We seek the strain along [010] under uniaxial stress at which TaNbO5 (C2/m) has a mean nearest-neighbour distance of 1.8979 Å, within 0.0010 Å. The answer comes from PBEsol calculations in VASP 6.6.1. The calculations can be done at -3.6, -2.4, -1.2 and 0 % only.

At 0 %, the first run yields 1.9255 Å. The current result is too high. Because stretching a crystal usually moves its atoms apart, the search turned to -1.2 %, which gave 1.9107 Å. The last two runs suggest, on a straight line, about -2.2 %. So the next run is at -2.4 %, the nearest setting. It gives 1.9011 Å. The value moved the right way but has not reached the target. We continue to -3.6 %. It yields 1.8982 Å. The result lies within the tolerance. No further runs are needed.

The runs are collected below in the order in which they were done.

| strain (%) | mean nearest-neighbour distance (Å) |
|---|---|
| 0 | 1.9255 |
| -1.2 | 1.9107 |
| -2.4 | 1.9011 |
| -3.6 | 1.8982 |